Calculations with r2SCAN in VASP 6.6.1 are used to find the share of P replaced by Sb at which GaP (wurtzite) attains a band gap of 1.77 eV, to within 0.07 eV. Calculations are available only at the settings 0, 25, 50 and 100 %.

At 50 %, the initial run gives 0.50 eV.

This value is too low, and a single run does not show which direction to take, so a second run is made at 0 %. It gives 1.74 eV.

The target of 1.77 eV is thereby met within the tolerance, and the search ends after two runs.